### Selecting among crystals that contain cadmium by their densities

Among 14 crystals that contain cadmium, I look for a density of 6.20 g/cm³ within 0.10 g/cm³. Each candidate is calculated in turn with PET-OMat-S in UPET.

Each candidate's mean atomic mass is known in advance, as listed in the following table.

```
candidate,structure,mean atomic mass (u)
HfCdSi2O7,C2,42
ZnCd2Hg2Se5,Imm2,109
CeCdNi4,F-43m,81
Cd2SeS,C2/m,84
CdPbTeSe,Pmm2,132
Be3Cd3TeS5,P3m1,54
MgZn2CdO4,Pm,41
Mg4Cd2P2ICl5,I4/mmm,49
MgCd3Cu2O6,P31m,49
CrCdS2,R3m,57
Cd2AsCl,P-6m2,84
MgCdS2,R3m,50
Mg3Zn3Cd2Se8,Cmm2,70
ZnCd2HgSe2S2,Pm,89
```

Among crystals that contain cadmium, a higher mean atomic mass has mostly gone with a higher density in earlier results, and I rely on this to choose among the candidates. For the first candidate, Mg4Cd2P2ICl5, the calculation gives 3.55 g/cm³. Too low. A crystal with a higher mean atomic mass comes next, namely ZnCd2Hg2Se5 at 109 u, which gives 6.24 g/cm³. This crystal matches the target of 6.20 g/cm³ within the tolerance, so it is the one I was looking for. The search took two runs.